This search finds the strain along [110] under uniaxial stress for which ZrHfO4 (P-4m2) reaches a static permittivity of 47.83, with a tolerance of 0.70. Runs use PBEsol in VASP. Permitted settings for the runs are -1.6, -0.8, 0 and +0.8 %. Intermediate values are not available.

The first run, at 0 %, gives 55.30. The result exceeds the target. A second run at +0.8 %, to find the direction, gives 62.36. A straight-line estimate gives about −0.85 %. The nearest setting, −0.8 %, yields 50.74. The trend is correct but the target is not reached. At −1.6 %: 47.55. That meets the target within the tolerance. The search stops here after four runs.

The following table summarizes each run in the sequence in which it was carried out.

```
strain (%)  static relative permittivity
0                                  55.30
0.8                                62.36
−0.8                               50.74
−1.6                               47.55
```